The search varies the share of Ge replaced by Si until the mean nearest-neighbour distance of Ge3Sn (P3m1) matches 2.5474 Å within 0.0050 Å, using PBE in ABINIT 10.8.3. Runs are possible at 0, 16.7, 66.7, 83.3 and 100 % only.

A first run at 0 % returns 2.5627 Å. The first result, from a setting at the end of the range, lies above the target. The remaining settings all lie on one side, and the search picks 16.7 % from them. This run returns 2.5384 Å. The settings 0 % and 16.7 % are neighbours, and the target of 2.5474 Å lies between their results, but neither result falls within the tolerance. The closest is 16.7 %, with 2.5384 Å. A straight line between the two results reaches the target at about 11 %.